The minimum direct gap of crystals that contain hydrogen: a screening

Calculations with PBEsol+D3(BJ) in GPAW, one candidate at a time, should find which of 11 crystals that contain hydrogen has a minimum direct gap of 3.990 eV within 0.100 eV. HSE06+D3 provides the relaxed crystal structures that these calculations start from. The table below lists the mean atomic mass of each candidate, which is already known:

\begin{tabular}{lrr}
\hline
candidate & structure & mean atomic mass (u) \\
\hline
TeH3C4 & P2\_1/c & 22.3 \\
H3C4O & P2\_1/c & 8.4 \\
H2C7S6 & P-1 & 18.6 \\
H3C4S & P2\_1/c & 10.4 \\
SnH9C3Cl & P2\_1/m & 14.2 \\
Te6H2C7 & P-1 & 56.8 \\
ZnH6C2 & P2\_1/c & 10.6 \\
SiH9C3Cl & P2\_1/m & 7.8 \\
H3SeC4 & P2\_1/c & 16.3 \\
ZnH14C14N2Cl2O & P-1 & 10.7 \\
H3C4S2NO & P-1 & 13.2 \\
\hline
\end{tabular}

To choose among the candidates, the search uses what earlier results show for crystals that contain hydrogen, namely that a higher mean atomic mass mostly comes with a smaller minimum direct gap. Starting with H3C4S, we find a minimum direct gap of 2.793 eV. A lower mean atomic mass should raise the value, so we try SiH9C3Cl (7.8 u) and find 5.768 eV. The result lies above the target. We therefore turn to H3C4O, whose mean atomic mass of 8.4 u is higher, and obtain 3.030 eV. The results collected so far and the rule behind the search point to a mean atomic mass between 7.8 u and 8.4 u. The untried candidates do not reach into this window, so the search closes without a find. Of the crystals computed, H3C4O comes closest, with 3.030 eV.